The aim is to find the pressure at which the shortest interatomic distance of ZnO (wurtzite) reaches 1.974 Å, within 0.002 Å. Calculations with r2SCAN in the unnamed plane-wave code answer this. Only the settings -2, -1, 0, 0.9, 2.1, 4.5, 9, 15, 22.5 and 30 GPa were available for the runs.

The first run, at 0 GPa, gives 1.970 Å. The result so far is too low. It is known that pressure usually brings the atoms closer together. The next run therefore uses −1 GPa. It gives 1.975 Å. The result falls within the tolerance. In total, the search took two runs. The exact target of 1.974 Å would lie at roughly −0.800 GPa, by interpolation between the runs.